### Selection of a crystal by density of states near the Fermi level from crystals that contain ruthenium

Which of 15 crystals that contain ruthenium has a density of states near the Fermi level of 1.119 states/eV per atom, within 0.040 states/eV per atom? The density of states near the Fermi level is calculated with SCAN in VASP 6.6.1, one candidate at a time. Structural relaxation was done in advance, with PBEsol. Candidates, with their mean atomic mass as already known:

```
candidate           mean atomic mass (u)
NiCu2Ir2Ru3 (C222)                 109.2
Nb2VRu3Si3 (Amm2)                   69.4
TiRuPb2O6 (I4/m)                    65.9
NiRuMo6 (Pm-3)                      91.9
ZrRuSi (P-62m)                      73.5
IrRu (C2/m)                        146.6
Ca2ZrRuO6 (Fm-3m)                   36.8
TiRuS4 (Cmmm)                       46.2
Ba2ZrRuO6 (Fm-3m)                   56.3
RhRu (R-3m)                        102.0
NaRu3Si2 (P6/mmm)                   63.7
Zr2VRu3Si3 (Amm2)                   69.0
CoNiRuSi6 (P3m1)                    43.0
NiRuSi4 (R-3m)                      45.4
Ru2SiGe (P4/mmm)                    75.7
```

Among crystals that contain ruthenium, a higher mean atomic mass has mostly gone with a higher density of states near the Fermi level in earlier results. The search uses this as a guide. For TiRuS4, the first candidate, the density of states near the Fermi level is 0.547 states/eV per atom. The result falls short of the target. Next comes RhRu, whose mean atomic mass is higher at 102.0 u. Result: 0.921 states/eV per atom. Below target, so the next candidate is NiCu2Ir2Ru3, with a higher mean atomic mass of 109.2 u. It gives 1.142 states/eV per atom. This crystal is the one sought, and the search stops after three runs.